**Finding a crystal with a wanted transverse speed of sound among crystals that contain nickel**

Using PET-OMat-S in UPET, I calculated the transverse speed of sound for one candidate at a time, to find which of 11 crystals that contain nickel reaches 2.66 km/s within 0.05 km/s.

From earlier calculations, the volume per atom of every candidate is already known. The values are as follows.

```
candidate      structure  volume per atom (Å³)
In4NiAg           P4/mmm                22.493
AlNi2Cu             Pmm2                11.671
NiPd                P3m1                13.244
InNiSn      half-Heusler                20.166
Mn5Ni4Pt3             Pm                12.984
TiAl4CoNi2            Pm                14.206
Ca2NiMoO6          Fm-3m                11.976
Co2Ni9Pt          P4/mmm                11.246
Fe2CoNi5            Pmmm                10.999
FeCoNiPt            P2/m                12.471
NiRu              P4/mmm                12.334
```

Among crystals that contain nickel, a larger volume per atom has mostly gone together with a lower transverse speed of sound in earlier results, and this guided the search.

1. Starting with Co2Ni9Pt, I obtained a transverse speed of sound of 2.98 km/s.
2. As the value was too high, I moved to NiPd, whose volume per atom of 13.244 Å³ is larger. It gave 2.53 km/s.
3. The last two results, taken on a straight line, point to a volume per atom of about 12.667 Å³. With 12.471 Å³, FeCoNiPt comes nearest of the remaining candidates, and its result was 2.70 km/s.

That result identifies the crystal I was looking for, and no further candidates were examined.